# Searching crystals of space group P3m1 for a chosen mean nearest-neighbour distance

Among 12 crystals of space group P3m1, which has a mean nearest-neighbour distance of 2.91 Å? We accept a deviation of 0.02 Å. The mean nearest-neighbour distance comes from rev-vdW-DF2 calculations in VASP, one candidate at a time. The mean atomic mass is already known for each candidate.

| candidate | mean atomic mass (u) |
|---|---|
| Re4TeSe5S2 | 111.0 |
| Sn3Se2S4 | 71.4 |
| TaReTeS3 | 98.5 |
| HfMoTeS3 | 83.0 |
| Ta4MoN4Cl4 | 78.3 |
| SrGaSiH | 46.6 |
| GePbC2 | 76.0 |
| SnPbCO | 88.5 |
| Hf4Ge3Sn2C3 | 100.4 |
| ZrPd4Te5Se5 | 103.3 |
| YAlB2N4 | 24.2 |
| ReMoSn2Te8 | 128.4 |

Among crystals of space group P3m1, those with a higher mean atomic mass mostly have a larger mean nearest-neighbour distance, according to earlier results. The search follows this.

Starting with TaReTeS3, we obtain 2.49 Å. The result falls short of the target, so a higher mean atomic mass is needed. ReMoSn2Te8 has 128.4 u and gives 2.90 Å. That matches the target of 2.91 Å. The search ends here.